The target is a Debye temperature of 263 K for Sc3Zr3FeTe2 (Amm2), within 2 K. We calculate with MACE-MPA-0 in MACE 0.3.16 to locate the share of Zr replaced by Hf that gives it. Runs are available at 0, 33.3, 66.7 and 100 % and at no other setting.

We start at 33.3 % and obtain 277 K. The value lies above the target. With only one run, the direction is unclear, so a second run at 66.7 % follows and gives 264 K. This falls inside the tolerance, and no further run is needed.